For SiGeSn2O8 (Pmmm), the strain along [100] under uniaxial stress is varied until the volume per atom reaches 10.795 Å³ within 0.005 Å³. All runs use MACE-MPA-0 in MACE. Only the settings -1.6, -0.8, 0, +0.8 and +1.6 % are supported for runs.

The search starts at 0 %, where the result is 10.815 Å³. The current value is too high. Since stretching a crystal usually gives it more volume, the next run uses -1.6 %, which gives 10.769 Å³. From the last two runs, a linear estimate places the target at about -0.70 %. At -0.8 %, the nearest setting available, the result is 10.792 Å³. That lies within the tolerance, which ends the search.